Here the search runs over crystals, not settings: 9 films that contain magnesium, each calculated in turn with rSCAN in VASP 6.6.1, until one has an electron affinity of 4.10 eV within 0.10 eV. All structures had first been relaxed with a separate method, r2SCAN.

Earlier calculations give the band gap of each candidate:

| candidate | crystal structure | film | band gap (eV) |
|---|---|---|---|
| Mg2Si(311) | antifluorite | 11.4 Å | 0.2 |
| Mg5Te3Se2(100) | C2/m | 9.2 Å | 2.0 |
| Mg3Se2S(11-20) | P3m1 | 4.1 Å | 3.3 |
| MgSe(110) | zinc blende | 8.4 Å | 3.3 |
| CaMg2Sb2(10-11) | P-3m1 | 17.7 Å | 1.1 |
| MgSnAs2(110) | I-42d | 10.8 Å | 1.1 |
| MgHf2O5(001) | Cmcm | 10.4 Å | 4.1 |
| Mg2Ge(110) | antifluorite | 11.2 Å | 0.4 |
| MgO(001) | rock salt | 12.6 Å | 4.3 |

Among films that contain magnesium, a larger band gap mostly goes with a smaller electron affinity, according to earlier results. This helps us choose.

First comes Mg3Se2S(11-20): 3.11 eV. The result is below the target, so we move to a smaller band gap. The crystal Mg5Te3Se2(100), at 2.0 eV, gives 3.43 eV. Too low. We pick a crystal with a smaller band gap, CaMg2Sb2(10-11) (1.1 eV), and get 4.06 eV. This is the crystal we were looking for.